## Finding the share of As replaced by P that gives Al5GaAs6 (Pmm2) a target lattice parameter c

At what share of As replaced by P does the lattice parameter c of Al5GaAs6 (Pmm2) come to 5.46 Å, within 0.01 Å? To find out, we ran PET-OMAD-S calculations in UPET at several settings. The settings open to us are 0, 16.7, 66.7, 83.3 and 100 %, and no runs are possible in between.

A first run at 16.7 % comes out at 5.64 Å. This is too high, and a single run does not tell us which way to go, so a second run is made at 0 %. It gives 5.67 Å. The value changed in the wrong direction, so we go to the other side, to 83.3 %, and get 5.49 Å. The linear estimate from the last two runs is about 97 %. The closest setting we can use is 100 %, which yields 5.46 Å. This meets the tolerance, and the search is finished.